Among 8 crystals of space group Amm2, we search for one with a density of 8.1 g/cm³ within 0.1 g/cm³, calculating each candidate separately with LDA in VASP. The mean atomic mass is already known for each candidate and is listed in the table below.

```
candidate  mean atomic mass (u)
TiNbSi4                      42
BaHf2PbO6                    80
TiVSi4                       35
TiTaSi4                      57
Al2Ga2P3N                    38
Hf2Ti7                       77
ZrTiSi4                      42
PbZrO3                       69
```

For crystals of space group Amm2, earlier results show that a higher mean atomic mass mostly goes with a higher density, and the choice of candidates followed this trend.

1. For the first candidate, TiVSi4, the result is 4.5 g/cm³.
2. The value lies below the target. The next candidate, PbZrO3, has a higher mean atomic mass of 69 u and gives 8.1 g/cm³.

This crystal meets the target within the tolerance, which ended the search after two runs.